# Picking out one of the crystals that contain zinc by its effective electron mass

The task here is to pick out, from 11 crystals that contain zinc, one with an effective electron mass of 0.28 mₑ to within 0.01 mₑ. The effective electron mass is calculated one crystal after another, using PBE in GPAW 26.7.0. From earlier calculations, the minimum direct gap of each candidate is already known:

```
candidate       structure  minimum direct gap (eV)
ZnCd3Te4             P3m1                    0.621
Zn3CdS4              P3m1                    1.491
MgZn3O4                Cm                    1.273
ZnSiO3                R32                    3.386
ZnGeO3               C2/c                    2.195
Mg2Zn2TeSe3          Fmm2                    1.551
Ba3Mg2ZnB3O9F3         R3                    4.117
Mg3ZnF8              Pmmm                    5.377
ZnCd3S4             P-43m                    1.209
ZnAl4CdO8           F-43m                    3.098
ZnSiN2             P2_1/c                    3.183
```

Earlier results for crystals that contain zinc show that those with a larger minimum direct gap mostly have a larger effective electron mass as well. That guides which candidate to try.

1. Starting with ZnSiN2, the calculated effective electron mass is 0.32 mₑ.
2. That's too high, so next is a crystal with a smaller minimum direct gap: ZnAl4CdO8, at 3.098 eV. It gives 0.32 mₑ.
3. The result is above the target, so the next candidate should have a smaller minimum direct gap. ZnGeO3 has 2.195 eV and comes out at 0.29 mₑ.

So this crystal is the one, and no further candidates need checking.